**Biaxial strain in the (001) plane required for a target density in Ru2Ge3 (P-4c2)**

The question is which biaxial strain in the (001) plane brings the density of Ru2Ge3 (P-4c2) to 9.341 g/cm³, with a tolerance of 0.010 g/cm³. It is answered with LDA calculations in VASP 6.6.1. Only the following settings can be computed: -0.75, 0, +0.75 and +1.5 %.

The first run, at 0 %, gives 9.423 g/cm³. The next run uses +1.5 % and gives 9.270 g/cm³. It was chosen because the value so far is too high and stretching a crystal usually lowers its density.

From a straight line through the two latest points, the target lies at about +0.80 %. At +0.75 %, the nearest setting, the result is 9.346 g/cm³. This is within the tolerance, and the search ends here.

All runs are summarised below in order of execution.

```
strain (%)	density (g/cm³)
0	9.423
1.5	9.270
0.75	9.346
```